This part of the data set looks for a crystal among 10 crystals that contain indium whose minimum direct gap is 1.137 eV, to within 0.060 eV. Candidates are calculated one after the other with LDA in PySCF. The calculations start from crystal structures that had previously been relaxed with r2SCAN+D3(BJ). Each candidate's mean atomic mass was already known, and these values are collected below.

| candidate | mean atomic mass (u) |
|---|---|
| ScInS3 (P3m1) | 51 |
| InSe (P-6m2) | 97 |
| InS (P-6m2) | 73 |
| InS (P6_3/mmc) | 73 |
| ScInTe3 (P3m1) | 109 |
| InSbSe3 (R3m) | 95 |
| ScInSe3 (P3m1) | 79 |
| InTe (P-6m2) | 121 |
| InB5N6 (P-62m) | 21 |
| InS (C2/m) | 73 |

Since earlier results for crystals that contain indium show that those with a higher mean atomic mass mostly have a smaller minimum direct gap, the mean atomic mass served as a guide in choosing the next candidate.

The first candidate is InS (C2/m), which gives 1.461 eV. To bring the value down, the search turns to ScInSe3, which has a higher mean atomic mass of 79 u. Its result is 1.149 eV. This crystal is the one that was looked for, and the search stopped here.